Using VASP 6.6.1 with PBE, the elastic constant C44 was computed candidate by candidate to find which of 9 elemental crystals comes to 55.4 GPa within 2.0 GPa.

The volume per atom of each candidate, known from earlier calculations, is listed in the following table.

```
candidate	structure	volume per atom (Å³)
Bi	R-3m	36.83
Rb	bcc	90.71
Os	hcp	14.27
Zr	P6/mmm	23.13
Ti	hcp	17.30
Bi	Pm-3m	35.18
Ti	P6/mmm	17.06
Te	P3_121	35.06
Sn	P6_3/mmc	36.73
```

The choice of candidates was guided by earlier results for elemental crystals, in which those with a larger volume per atom mostly show a lower elastic constant C44.

To begin, Ti (hcp) is taken, giving an elastic constant C44 of 43.5 GPa.

Since the value is below the target, the next choice is Os, whose volume per atom is smaller at 14.27 Å³. The result is 252.9 GPa.

Too high. A crystal with a larger volume per atom is chosen, Ti (P6/mmm) (17.06 Å³), and gives 54.3 GPa.

This crystal is therefore the one sought, and the search ends here.